Find one of 10 crystals of three elements whose longitudinal speed of sound is 3.812 km/s, within 0.100 km/s. You compute the candidates one after another using PBEsol in GPAW.

We start from known values. The next table gives the mean nearest-neighbour distance of each candidate from earlier work.

| candidate | mean nearest-neighbour distance (Å) |
|---|---|
| Ta2RuW (P4/mmm) | 2.75 |
| Ge2SeS (P4/mmm) | 2.73 |
| ZrGeO3 (cubic perovskite) | 2.21 |
| ZnSiO3 (R32) | 1.84 |
| LuTlCu2 (Heusler) | 2.81 |
| ZnSnN2 (P3m1) | 2.03 |
| HfNbC2 (P4/nmm) | 2.23 |
| KNiF3 (cubic perovskite) | 2.17 |
| HfGeN2 (P4/mmm) | 2.25 |
| BaTeO4 (I4_1/a) | 1.98 |

The choice follows a trend from earlier results for crystals of three elements. Where the mean nearest-neighbour distance is larger, the longitudinal speed of sound is mostly lower. The first candidate is HfNbC2, and its longitudinal speed of sound comes out as 7.321 km/s. To bring the value down, you take LuTlCu2, with a larger mean nearest-neighbour distance (2.81 Å), and obtain 3.529 km/s. A straight line through the two latest results reaches the target at a mean nearest-neighbour distance of about 2.77 Å. The best match left is Ta2RuW (2.75 Å), and it yields 4.975 km/s. None of the untried candidates has a mean nearest-neighbour distance between 2.75 Å and 2.81 Å, the range that the results and the search rule point to. The search therefore ends without a match after three runs. The closest value comes from LuTlCu2: 3.529 km/s.